Finding the biaxial strain in the (001) plane that gives Ge4TeSeS2 (Pm) a target density

The study seeks the biaxial strain in the (001) plane at which Ge4TeSeS2 (Pm) has a density of 4.867 g/cm³, within 0.020 g/cm³. We run rev-vdW-DF2 in VASP 6.6.1 to find it. Runs are available at -2, -1, 0, +1 and +2 % and at no other setting.

The first run, at -2 %, gives 5.143 g/cm³. It is known that stretching a crystal usually lowers its density. As the present result is too high, the search continues with -1 % and finds 5.048 g/cm³.

The linear estimate from the last two runs points to about +0.9 %, so we run at +1 %, the closest available setting. It yields 4.862 g/cm³. The value is close enough to the target, so the search concludes after three runs.